PBE0 calculations in PySCF 2.15.1, one candidate at a time, seek a band gap of 2.029 eV (within 0.040 eV) among 9 crystals that contain copper. All calculations use structures relaxed earlier with PBE.

The mean atomic mass of each candidate is already known:

| candidate | mean atomic mass (u) |
|---|---|
| CuBr (wurtzite) | 72 |
| AlGaCu2O4 (P-3m1) | 36 |
| CuBiO2 (P3m1) | 76 |
| Li2CuTeS3I (Cm) | 54 |
| CuCl (wurtzite) | 49 |
| Cu2HgI4 (P-42m) | 119 |
| CuBr (zinc blende) | 72 |
| CuI (wurtzite) | 95 |
| BaCu2PI (I4mm) | 84 |

In earlier results for crystals that contain copper, the band gap is mostly smaller where the mean atomic mass is higher. Candidates are chosen accordingly.

The first candidate is AlGaCu2O4, with a band gap of 3.040 eV. Too high, hence a higher mean atomic mass. BaCu2PI, at 84 u, gives 1.737 eV. Too low. Next is CuBr (wurtzite), whose mean atomic mass is lower at 72 u, giving 2.051 eV. CuBr (wurtzite) meets the target of 2.029 eV with 2.051 eV, after three runs.